The aim is to find the biaxial strain in the (110) plane at which SiGe7 (P-43m) reaches a mean nearest-neighbour distance of 2.455 Å, to within 0.002 Å. We use MACE-MPA-0 calculations, run in MACE 0.3.16. The workflow supports runs at -2, -1, 0, +1 and +2 % and at no other settings.

We start at 0 %, which gives 2.438 Å. So far the result is too low. We know that stretching a crystal usually moves its atoms apart, and that points the search toward +2 %. The run with +2 % gave 2.456 Å. The run at +2 % gives 2.456 Å, which meets the target. The search took two runs. Between the runs, an interpolation puts exactly 2.455 Å at roughly +1.89 %.